### Searching among crystals that contain zinc for a chosen maximum atomic spin moment

Here the search runs over 13 crystals that contain zinc: the aim is a maximum atomic spin moment of 4.49 μB, within 0.10 μB, and each candidate is calculated on its own with WC in SIESTA.

Previous calculations supply the volume per atom of all the candidates, gathered in the table below.

| candidate | volume per atom (Å³) |
|---|---|
| Mg2ZnCuO4 (R3m) | 9.5 |
| Mn2Zn2Te3Se (P3m1) | 22.2 |
| MnZn (CsCl type) | 12.7 |
| Mn3Zn2O8 (C2/m) | 10.1 |
| Mn4ZnO8 (R-3m) | 10.6 |
| Zn4CdCoO6 (R3) | 12.3 |
| Mn3Zn4Pt (Cmmm) | 13.3 |
| Mn3Zn4Au (Cmmm) | 13.6 |
| Mn3Zn4Ni (Cmmm) | 12.5 |
| MnZn3 (Cu3Au type) | 13.1 |
| Mn3Zn4Cu (Cmmm) | 12.6 |
| Zn4CdCuO6 (R3) | 12.2 |
| Mn3Zn4Ag (Cmmm) | 13.5 |

Previous results for crystals that contain zinc suggest a useful rule: where the volume per atom is larger, the maximum atomic spin moment is mostly larger too. The search makes use of this.

The first candidate is Mn3Zn4Au, with a maximum atomic spin moment of 3.16 μB. The last result is too low. Going to a larger volume per atom means Mn2Zn2Te3Se, with 22.2 Å³, and its result is 4.45 μB. This crystal is the one the search set out to find.